Candidates: 13 crystals of space group Pm. Target: a minimum optical phonon frequency of 75.1 cm⁻¹, within 3.0 cm⁻¹. Method MACE-MPA-0, code MACE, one candidate per run. The mean atomic mass of each candidate is already known and is listed below.

```
candidate    mean atomic mass (u)
Ti3CoSi4                    39.36
YScGaN3                     40.93
Y2Tl2S3O                    87.34
Co2PdPtSi4                  66.46
Pt3Ir5WMo7                 150.11
Co2Pd5Pt                   105.63
Ga3In3As4P2                 76.27
NiPtRu2Si4                  71.03
Al10Co3PtRh                 49.64
NiPtIr2Si4                  93.82
CrCo2NiB4                   33.97
Zn2BeHgTe4                 106.35
Y2SiGeO7                    35.50
```

For crystals of space group Pm, previous results link a higher mean atomic mass to a lower minimum optical phonon frequency in most cases, which informs the next choice. First calculated: Y2SiGeO7, at 90.5 cm⁻¹. The result exceeds the target. Next is a crystal with a higher mean atomic mass, Al10Co3PtRh (49.64 u), which gives 73.7 cm⁻¹. This is the crystal that was looked for, after two runs.